Here we search 13 crystals of three elements for a density of 5.69 g/cm³. The tolerance is 0.10 g/cm³. We calculate one candidate after the other with Stillinger-Weber in LAMMPS.

The mean atomic mass is already known for every candidate. Here it is:

```
candidate,mean atomic mass (u)
Cd3Te2S (P31m),104.08
Hg4Se3S (Cm),133.92
HgCdTe2 (Cm),142.05
Zn4TeS3 (Amm2),60.66
Cd4HgS5 (R3m),81.05
ZnHg3Te4 (P-4m2),147.19
Hg2SeS (P3m1),128.05
Cd4Te3Se (Cm),113.93
Zn3Se2S (Cmc2_1),64.36
CdHgS2 (Pmc2_1),94.28
Zn3Te2Se (Imm2),88.39
Zn7Se6S (Imm2),68.82
Cd10Se9S (Cm),93.34
```

Earlier results give us a rule of thumb for crystals of three elements. When the mean atomic mass is higher, the density is mostly higher too. This guides which candidate we try. We begin with Cd4Te3Se and get 5.85 g/cm³. This is too high, so we go to a crystal with a lower mean atomic mass. That is Cd3Te2S, with 104.08 u. Its result is 5.64 g/cm³. This is the crystal we were looking for.